One of 11 crystals with the fluorite structure is wanted whose lattice parameter a is 6.57 Å within 0.08 Å. The lattice parameter a comes from PET-OMat-S runs in UPET 0.3.1, one crystal per run. The table gives the known mean atomic mass of every candidate.

```
candidate  mean atomic mass (u)
CoW2                        142
NiSi2                        38
PtSi2                        84
ZnF2                         34
BeF2                         16
CrH2                         18
SiGe2                        58
PtSn2                       144
PdSi2                        54
ZrSe2                        83
TiH2                         17
```

The mean atomic mass serves as a guide here, since earlier results for crystals with the fluorite structure show that a higher mean atomic mass mostly comes with a larger lattice parameter a.

Starting with TiH2, the lattice parameter a comes out at 4.43 Å. Too low, so next comes a crystal with a higher mean atomic mass: CoW2, at 142 u. It gives 5.76 Å. Below the target. Next is PtSn2, whose mean atomic mass is higher at 144 u, with a result of 6.55 Å. That is the crystal sought. Search complete after three runs.